This search looks for the pressure that brings the lattice parameter a of InCuSnO4 (Pmc2_1) to 3.1493 Å, to within 0.0020 Å, using PBEsol in VASP 6.6.1. Runs are available at 0, 2.5, 5, 7.5 and 10 GPa and at no other settings.

Starting at 0 GPa, the calculation returns 3.1953 Å. It is known that pressure usually shortens the lattice parameters. Since the value found so far is too high, the search shifts accordingly to 5 GPa, where the result is 3.1698 Å. A straight line through the last two runs reaches the target at about 9.0 GPa. The nearest available setting is 10 GPa, which gives 3.1489 Å. That falls inside the tolerance, which brings the search to a close.